It is to be determined at which biaxial strain in the (001) plane a density of 4.244 g/cm³ ± 0.009 g/cm³ is obtained for GaAlAs2 (P-4m2). PBE calculations are run in Quantum ESPRESSO for this. The runs are restricted to -2, -1, 0, +1 and +2 %.

First, 0 % is tried. This gives 4.331 g/cm³. It is known that stretching a crystal usually lowers its density. With the current value too high, the search was therefore moved to +1 %, which gave 4.284 g/cm³.

A straight line through the last two runs reaches the target at about +1.9 %. The nearest available setting, +2 %, gives 4.240 g/cm³. The result lies close enough to the target, and no further runs are needed. In total, three runs were made.

The runs described in this section are listed below in chronological order.

| strain (%) | density (g/cm³) |
|---|---|
| 0 | 4.331 |
| 1 | 4.284 |
| 2 | 4.240 |